Screening crystals of space group P-3m1 for a given Debye temperature

Using SevenNet-l3i5 in SevenNet, we calculate the Debye temperature of 11 crystals of space group P-3m1 one by one until a value of 510.87 K, within 20.00 K, is found.

The mean atomic mass of each candidate is already known and is listed below.

```
candidate   mean atomic mass (u)
Ba2SrTi3O9                  43.3
Ni2Pd                       74.6
Hf2TaC2N                    96.0
HfV2C3                      52.7
ScGa2InO6                   39.5
Al3CuPt                     67.9
ScTaS2                      72.5
CdPb2Te3                   151.6
Ba3Ti2NbO9                  49.6
Ba3HfTi2O9                  55.3
SnPb2TeSe2                 136.4
```

Earlier results for crystals of space group P-3m1 link a higher mean atomic mass to a lower Debye temperature in most cases, and the candidates are chosen accordingly.

The first candidate is Hf2TaC2N, with a calculated Debye temperature of 466.84 K.

To raise the result, we select Ni2Pd, with a lower mean atomic mass of 74.6 u. Its value is 367.29 K.

The result for Ni2Pd does not follow the expected trend and moves away from the target. The mean atomic mass is therefore not the sole influence, and further candidates are calculated. Being below the target, the result calls for a lower mean atomic mass. The next candidate, Ba2SrTi3O9 at 43.3 u, gives 591.73 K.

Linear estimation from the last two results points to a mean atomic mass of about 54.6 u. We take Ba3HfTi2O9, whose mean atomic mass of 55.3 u is the closest available, and obtain 522.46 K.

This matches the target of 510.87 K, so the search ends with this crystal.